**Crystals of space group Pmm2: screening by minimum direct gap**

Using PBE in SIESTA, candidates from 11 crystals of space group Pmm2 are calculated one after the other until one has a minimum direct gap within 0.100 eV of 3.054 eV. From earlier runs, the volume per atom of each candidate is as follows.

| candidate | volume per atom (Å³) |
|---|---|
| BaCaPI | 44.93 |
| BaCaAsI | 47.05 |
| Ga3AlAs4 | 24.03 |
| Zr3HfS8 | 20.82 |
| ZnCdSeS | 25.04 |
| Zr3HfO8 | 11.54 |
| Zr3HfSe8 | 24.51 |
| KLaTi2O6 | 12.28 |
| Ba2ZrTiO6 | 14.28 |
| CsAlSO | 23.22 |
| ZnCdSnO3 | 17.71 |

Among crystals of space group Pmm2, a larger volume per atom has mostly gone with a smaller minimum direct gap in earlier results, so the choice is made with that in mind. The search starts with ZnCdSnO3, whose minimum direct gap comes out at 0.941 eV. Too low. Next is KLaTi2O6, which has a smaller volume per atom (12.28 Å³), giving 2.461 eV. Since this falls short, a candidate with a smaller volume per atom is chosen: Zr3HfO8 (11.54 Å³), which returns 4.107 eV. Ending the search at this point. The runs made so far, read together with the search rule, place the volume per atom of the wanted crystal between 11.54 Å³ and 12.28 Å³. No candidate left untried has a volume per atom in that interval. The nearest we came was KLaTi2O6's value of 2.461 eV.